At which biaxial strain in the (001) plane does the band gap of ZrHfO4 (Pc) come to 3.807 eV, within 0.008 eV? We answered this with PBEsol calculations in GPAW 26.7.0. Only -1, -0.5, 0, +0.5 and +1 % are available as settings for the runs.

The run at 0 % gives 3.892 eV.

The value is too high, and one run does not show which way to go. A run at -1 % gives 3.971 eV.

From a straight line through the last two results, the target lies at about +1.08 %. At +1 %, the closest setting, the value is 3.808 eV.

This meets the target within the tolerance. The search required three runs.